### Which of the crystals of space group C2/m has the wanted formation energy

Which of 8 crystals of space group C2/m has a formation energy of −2.60 eV/atom, to within 0.09 eV/atom? I answer it with r2SCAN in the unnamed plane-wave code, one candidate after another. Earlier calculations give the volume per atom for each candidate, listed below.

| candidate | volume per atom (Å³) |
|---|---|
| BaSr2Ca15 | 45.6 |
| InSn | 26.9 |
| Rh2Ru5 | 13.6 |
| Tl2CuAuO2 | 21.9 |
| CsCu3S2 | 19.6 |
| CoMo2S4 | 15.2 |
| V3WO8 | 10.3 |
| Sc2InCu3O6 | 13.1 |

Earlier results for crystals of space group C2/m show that those with a larger volume per atom mostly have a higher formation energy, and I use that to guide the choice. My first calculation is for CsCu3S2 and gives −0.59 eV/atom. The value is too high. Next is V3WO8, with a smaller volume per atom of 10.3 Å³, and it gives −2.56 eV/atom. That is within the tolerance, so this is the crystal the search was for.